Using r2SCAN in VASP 6.6.1, we will calculate the volume per atom of 10 crystals of space group P4/mmm one by one until we find one at 9.913 Å³, allowing a deviation of 0.100 Å³.

We already know the mean atomic mass of all candidates. It is listed below.

```
candidate	mean atomic mass (u)
ZrNbPb2O6	69.45
MoSiN2	38.01
AlCuMo2	70.61
KLiF2	21.01
Ta2CuRu	131.63
TaNbRh6	111.41
LaTiSO2	50.17
SrCaPb6	171.36
Sr2ZrSnO6	48.12
TaP4	60.97
```

Among crystals of space group P4/mmm, those with a higher mean atomic mass have mostly shown a larger volume per atom in earlier results. That rule guides the choice here.

As a first try, AlCuMo2 gives 14.421 Å³. Because the result is too high, we choose MoSiN2, whose mean atomic mass of 38.01 u is lower. Its result is 9.901 Å³. This is the crystal we were looking for, so the search is finished.